Biaxial strain in the (100) plane as a handle on the volume per atom of AlGa3In2N6 (Cm)

The question is at which biaxial strain in the (100) plane the volume per atom of AlGa3In2N6 (Cm) reaches 13.056 Å³, within 0.030 Å³. I answered it with PBE calculations in VASP. We can only run at -1.2, 0, +1.2 and +2.4 %, which means the closest match among those is the best we can report.

The first run, at 0 %, gives 12.871 Å³. The value so far is too low. Since stretching a crystal usually gives it more volume, the next setting to try is +2.4 %, which gave 13.255 Å³. A straight-line fit to the last two runs points to about +1.2 %. The nearest setting is +1.2 %, with a result of 13.064 Å³. That's within the tolerance, so the search is done.

The table below gathers every run from the steps above, in chronological order.

| strain (%) | volume per atom (Å³) |
|---|---|
| 0 | 12.871 |
| 2.4 | 13.255 |
| 1.2 | 13.064 |